A mean nearest-neighbour distance of 1.9446 Å, within 0.0006 Å, is targeted for ScGaO3 (Cm) by varying the shear strain between [001] and [010]. All runs were made in VASP 6.6.1 with PBEsol. The available settings are limited to 0, +1.8, +3.6 and +5.4 %.

The first run, at +5.4 %, gives 1.9329 Å.

+1.8 % was taken next, giving 1.9410 Å. This follows because the first run, made at an extreme setting, was too low, so only settings on one side were left.

From a straight line through the two most recent results, the target should be met near +0.2 %. The run was made at 0 %, the nearest possible setting, giving 1.9443 Å.

The run at 0 % gives 1.9443 Å, which is within the tolerance. The search is therefore complete after three runs.